Which biaxial strain in the (0001) plane gives MgZnO2 (P3m1) a minimum optical phonon frequency of 123.9 cm⁻¹, within 1.0 cm⁻¹? We answer this with PBEsol calculations in VASP 6.6.1. The answer has to come from a fixed set of settings, because runs are possible only at -1.5, 0, +1.5 and +3 %.

We start with 0 % and obtain 131.1 cm⁻¹. The value lies above the target. A single run gives no direction, so we add a second run at -1.5 %, which gives 124.6 cm⁻¹. This is within the tolerance, so the search stops here.